**Picking out one of the crystals that contain mercury by its density**

Among 13 crystals that contain mercury, I'm looking for one whose density comes to 5.671 g/cm³, within 0.200 g/cm³. Method: r2SCAN in the unnamed plane-wave code, one candidate per run. Each candidate's mean atomic mass is already available. The list:

```
candidate           mean atomic mass (u)
Hg5Te4Se (R3m)                       159
Sc2HgS4 (P-42m)                       60
Zn3HgS4 (P-4m2)                       66
HgPbAsBr (R3m)                       141
Al4HgAs4Se (R3m)                      69
ZnHg3Se4 (Cm)                        123
Zn4HgTe2Se3 (R3m)                     95
Cd4HgTe3Se2 (R3m)                    119
Na2Hg (I4/mcm)                        82
CsHgMoS4 (F-43m)                      80
Cd4Hg2SeS5 (P3m1)                     91
Ag2HgGeSe4 (I-42m)                   101
Hg2PbSe2S (P-3m1)                    133
```

Among crystals that contain mercury, a higher mean atomic mass has mostly gone with a higher density in earlier results, so the search uses that as a guide.

The first run is for Sc2HgS4: 3.764 g/cm³.

That's too low, so next is a crystal with a higher mean atomic mass: Cd4Hg2SeS5, at 91 u. It gives 5.768 g/cm³.

That is the one. Finished after two runs.